### Data on crystals of space group Pnma: selection by volume per atom

Which of 12 crystals of space group Pnma has a volume per atom of 13.2 Å³, within 0.5 Å³? The volume per atom is calculated for one candidate at a time, with PBEsol in the unnamed plane-wave code.

The mean atomic mass of each candidate is already known and is listed below.

```
candidate	mean atomic mass (u)
Bi2S3	103
Sb2S3	68
CoP	45
GeSe	76
SiC	20
GaPtBi	158
MnNiGe	62
Ru2Si	77
Rh2Ge	93
CoBi3	171
HfO2	70
AlO2	20
```

A trend known from earlier results for crystals of space group Pnma was used: a higher mean atomic mass mostly goes with a larger volume per atom.

First, HfO2 is calculated, giving a volume per atom of 9.8 Å³. Since the value is too low, a candidate with a higher mean atomic mass is chosen. Rh2Ge (93 u) gives 13.7 Å³. The target of 13.2 Å³ is met by Rh2Ge, with 13.7 Å³.